### Finding a target mean nearest-neighbour distance among crystals that contain oxygen

This part of the data set asks which of 10 crystals that contain oxygen has a mean nearest-neighbour distance of 2.2190 Å, within 0.0050 Å. The mean nearest-neighbour distance is calculated for one candidate at a time with PBE+SOC in VASP 6.6.1. Below, the candidates are listed with their mean atomic mass, which did not need to be calculated for the search.

| candidate | mean atomic mass (u) |
|---|---|
| ZrO2 (fluorite) | 41 |
| MgO (rock salt) | 20 |
| BaSnO3 (cubic perovskite) | 61 |
| SrTiO3 (cubic perovskite) | 37 |
| In2O (Pn-3m) | 82 |
| BaTiO3 (cubic perovskite) | 47 |
| SnO2 (fluorite) | 50 |
| HfO2 (fluorite) | 70 |
| Cu2O (Pn-3m) | 48 |
| CaTiO3 (cubic perovskite) | 27 |

For crystals that contain oxygen, the mean atomic mass and the mean nearest-neighbour distance have mostly risen together in earlier results. Those with a higher mean atomic mass tend to have a larger mean nearest-neighbour distance, and this guides the choice.

The first candidate is CaTiO3, and its mean nearest-neighbour distance comes out as 2.1044 Å.

To bring the result up, the search picks a crystal with a higher mean atomic mass: BaTiO3 (47 u). It gives 2.1846 Å.

Drawing a straight line through the last two points gives a mean atomic mass of roughly 56 u for the target, and the nearest remaining candidate, BaSnO3 (61 u), yields 2.2666 Å.

By a linear estimate from the last two results, the target corresponds to a mean atomic mass near 53 u. The closest remaining candidate is SnO2 (50 u), which yields 2.2225 Å.

This is the crystal that was looked for, found after four runs.